Of 11 crystals of space group C222, I want the one whose band gap is 7.53 eV, within 0.20 eV. Calculations with PBE0@PBE in GPAW are done for one candidate at a time. Structural relaxation was done beforehand with r2SCAN. Each candidate's mean atomic mass is already available and appears in the table below.

```
candidate  mean atomic mass (u)
ZrGe2O6                   36.94
ZrSi2O6                   27.04
Al2GaN3                   27.62
Si2CO6                    18.24
Al6AsP5                   32.64
Ga6AsP5                   54.01
In6AsP5                   76.56
HfSn3O8                   55.22
Ge2SnO6                   40.00
HfSi2O6                   36.74
Si2SnO6                   30.10
```

Among crystals of space group C222, the mean atomic mass and the band gap have mostly moved in opposite directions in earlier results: where the mean atomic mass is higher, the band gap is usually smaller. The search uses this as a guide.

1. First candidate: In6AsP5, with a band gap of 1.63 eV.
2. Since the value is too low, a lower mean atomic mass is needed. Al6AsP5 has 32.64 u and gives 2.78 eV.
3. Below target. The next choice is Si2CO6, with a lower mean atomic mass of 18.24 u, giving 8.76 eV.
4. The last two results, on a straight line, call for a mean atomic mass near 21.20 u. ZrSi2O6 comes closest with 27.04 u and gives 7.54 eV.

With this, the crystal that meets the target of 7.53 eV is found, and the search ends.